Exercise: which of 9 crystals of three elements has a band gap of 1.73 eV, within 0.10 eV? The band gap is calculated with LDA in Quantum ESPRESSO 7.5, one candidate at a time. Before these calculations, the structures had been relaxed with PBEsol.

We start from the mean atomic mass, which is known for all candidates:

```
candidate  structure  mean atomic mass (u)
GaB3P4         P-43m                 28.26
BaCo2Ge2      I4/mmm                 80.09
TiWSi2        Pmc2_1                 71.97
LaTiSi2       Pmn2_1                 60.74
Al3InN4        Pm-3m                 31.47
Na2MgS2        P-4m2                 26.88
Mn2Co2N         Cmmm                 48.35
KScO2           R-3m                 29.01
AlGa2Sb3        Imm2                 88.62
```

Earlier results for crystals of three elements show that those with a higher mean atomic mass mostly have a smaller band gap. We use this to choose the next candidate.

First we calculate Mn2Co2N. This gives 0.00 eV. The result lies below the target. So we turn to Na2MgS2, which has a lower mean atomic mass of 26.88 u. Its value is 2.61 eV. A linear estimate from the last two results gives a mean atomic mass of about 34.12 u. Among the crystals left, Al3InN4 is nearest, at 31.47 u. There we get 1.74 eV. The search ends here, since this crystal is the one we looked for.